Finding the biaxial strain in the (001) plane at which Zr3HfO8 (P-4m2) reaches a target density

The aim is to find the biaxial strain in the (001) plane at which Zr3HfO8 (P-4m2) has a density of 7.35 g/cm³, to within 0.02 g/cm³. I use PBEsol in Quantum ESPRESSO. Runs are available at -1.5, -0.75, 0, +0.75 and +1.5 % and at no other settings.

I start at 0 % and obtain 7.27 g/cm³.

The value so far is too low. Since stretching a crystal usually lowers its density, I moved to -0.75 %, which gives 7.36 g/cm³.

This result lies within the tolerance of the target, and I stop after two runs.